We searched for the biaxial strain in the (001) plane that brought the density of MnPS3 (C2/m) to 2.96 g/cm³, within 0.01 g/cm³, using rev-vdW-DF2 calculations in VASP. The available settings were 0, +0.8, +1.6 and +2.4 %, and no runs were made at other values.

We started at 0 %, which gave 3.03 g/cm³.

The value at that point was too high. Since stretching a crystal usually lowers its density, the next run used +1.6 %, which gave 2.96 g/cm³.

This was close enough to the target, and we stopped the search at that point.